## Adjusting biaxial strain in the (001) plane to reach a target density in GeC7 (P-43m)

The question is at which biaxial strain in the (001) plane the density of GeC7 (P-43m) reaches 4.54 g/cm³, within 0.01 g/cm³. Calculations with PET-MAD-S 1.6+D3(BJ) in UPET are used to answer it. No settings other than -1, -0.5, 0, +0.5 and +1 % could be computed in this series.

The initial run at 0 % returned 4.58 g/cm³. Since the value so far is too high and stretching a crystal usually lowers its density, the search continued with +0.5 %. This run gave 4.54 g/cm³. The result agrees with the target of 4.54 g/cm³ within the tolerance, so no further runs are needed. The search took two runs.